# Pressure and the minimum optical phonon frequency of GaInTeSe (P-6m2)

We search for the pressure that brings the minimum optical phonon frequency of GaInTeSe (P-6m2) to 27.2 cm⁻¹ within 0.4 cm⁻¹, using PBE+D3(BJ) in GPAW 26.7.0. The available runs cover 0, 1, 2 and 4 GPa and no settings in between.

The first run, at 1 GPa, gives 22.4 cm⁻¹.

The value falls short of the target. A single run gives no direction, so we try 2 GPa next and get 25.1 cm⁻¹.

Progress is in the right direction but insufficient, so we push on to 4 GPa. This gives 27.2 cm⁻¹.

That meets the target of 27.2 cm⁻¹ within the tolerance, and the search stops.